**OsAsP (Pmn2_1): solving for the pressure that yields a given lattice parameter c**

This search looks for the pressure that brings the lattice parameter c of OsAsP (Pmn2_1) to 5.9279 Å within 0.0030 Å, using MACE with MACE-MPA-0. The set of settings that can be run is fixed to 0, 2, 4, 6 and 8 GPa.

Our first setting is 2 GPa, which gives 5.9761 Å.

The result so far is too high. Since pressure usually shortens the lattice parameters, the next run moves to 4 GPa, which gives 5.9592 Å.

Drawing a straight line through the last two points puts the target near 7.7 GPa. We run at 8 GPa, the closest setting we can use, and get 5.9286 Å.

The result falls within the tolerance, which completes the search.